# A target band gap among crystals that contain magnesium

Among 9 crystals that contain magnesium, the task is to identify a crystal whose band gap equals 1.20 eV within 0.10 eV. Each candidate in turn is calculated with PBEsol in SIESTA. Structural relaxation had been carried out with r2SCAN before the properties were calculated. The table below lists the candidates together with their mean atomic mass, which is already known.

| candidate | mean atomic mass (u) |
|---|---|
| MgZnO2 (R3m) | 30.4 |
| MgGa2O4 (Imma) | 32.5 |
| Mg4SiSnO8 (P3m1) | 26.6 |
| KMgF3 (cubic perovskite) | 24.1 |
| YMgAu (P-62m) | 103.4 |
| MgGe2SnN4 (Cm) | 43.0 |
| Y3Mg3CuAg2 (Amm2) | 68.8 |
| MgNb2S4 (Pnnm) | 48.3 |
| Mg3Hg2O5 (R-3m) | 55.4 |

The choice was guided by a trend seen in earlier results for crystals that contain magnesium, namely that a higher mean atomic mass mostly comes with a smaller band gap.

As a starting point, Mg3Hg2O5 is calculated, giving a band gap of 0.52 eV. As this is below the target, the next candidate is MgGe2SnN4, whose mean atomic mass of 43.0 u is lower. Its calculation yields 0.83 eV. By a linear estimate from the last two runs, the target lies at a mean atomic mass of about 28.2 u. The calculation for the nearest remaining candidate, Mg4SiSnO8 with 26.6 u, gives 3.01 eV. A straight line through the last two results puts the target at a mean atomic mass of about 40.2 u. Of the remaining candidates, MgGa2O4 comes nearest, with 32.5 u, and it gives 2.63 eV. At this point the search comes to an end without a match. Taken together, the results so far and the rule that guided the search place the wanted crystal at a mean atomic mass between 32.5 u and 43.0 u, yet none of the candidates not yet tried falls in that interval. The closest result was that of MgGe2SnN4, at 0.83 eV.